## Screening crystals that contain hafnium for a target basal-plane product of resistivity and mean free path

Target: a basal-plane product of resistivity and mean free path of 10.09 ×10⁻¹⁶ Ω m², within 0.40 ×10⁻¹⁶ Ω m², among 8 crystals that contain hafnium. Candidates are computed in turn with r2SCAN in the unnamed plane-wave code. The structures were relaxed beforehand with PBEsol, a different method. From earlier calculations, the candidates have the following Fermi velocities:

| candidate | structure | mean Fermi velocity (×10⁵ m/s) |
|---|---|---|
| HfTiN2 | R3m | 5.109 |
| Hf2CN | R-3m | 9.508 |
| Hf2BC | R-3m | 6.327 |
| ZrHfN2 | R3m | 6.811 |
| Hf2PC | R-3m | 7.427 |
| Hf2CO | R-3m | 7.455 |
| HfF2 | I4/mmm | 3.757 |
| HfVN2 | R3m | 3.050 |

Among crystals that contain hafnium, those whose Fermi velocity is higher have mostly shown a smaller basal-plane product of resistivity and mean free path in earlier results. The search uses this as a guide.

The search starts with HfF2, which gives 25.14 ×10⁻¹⁶ Ω m². This is too high. The next candidate should have a higher Fermi velocity. Hf2CN, at 9.508 ×10⁵ m/s, gives 10.10 ×10⁻¹⁶ Ω m². With this result the search has found its crystal, after two runs.